Question: which of 10 point defects in crystals that contain sulfur has a substitution energy of 0.802 eV, within 0.090 eV? Substitution energy was calculated one candidate at a time with PBE in SIESTA 5.4.2. Known distances to the site's neighbours from earlier calculations, per candidate:

| candidate | crystal structure | defect | mean distance to neighbours (Å) |
|---|---|---|---|
| Cd3Se2S | R3 | P-doped, cell of 24 atoms | 2.5351 |
| HfZnCu2S4 | I-4 | Ag-doped, cell of 32 atoms | 2.5304 |
| La2PbS4 | I-42d | Au-doped, cell of 28 atoms | 3.0365 |
| ZnCdSeS | P3m1 | Cl-doped, cell of 32 atoms | 2.6966 |
| Zr3HfS8 | Pm | Ta-doped, cell of 24 atoms | 2.5582 |
| Zn3CdSeS3 | P3m1 | Al-doped, +3% biaxial strain in the (0001) plane, cell of 32 atoms | 2.3800 |
| Zn3P2S8 | P-4n2 | Li-doped, cell of 26 atoms | 2.3882 |
| BPS4 | I-4 | Hg-doped, cell of 30 atoms | 2.5036 |
| SnSeS | C2 | Sb-doped, cell of 24 atoms | 2.9981 |
| KAg2SbS4 | I-42m | Mn-doped, cell of 32 atoms | 2.3899 |

For point defects in crystals that contain sulfur, previous results show a trend: larger distance to the site's neighbours, mostly higher substitution energy. The choice of candidates follows it.

1. I started with Ag-doped HfZnCu2S4. Result: 0.275 eV.
2. Since the value is too low, a larger distance to the site's neighbours is needed. Cl-doped ZnCdSeS, with 2.6966 Å, gives 0.836 eV.

This crystal meets the target within the tolerance. Total: two runs.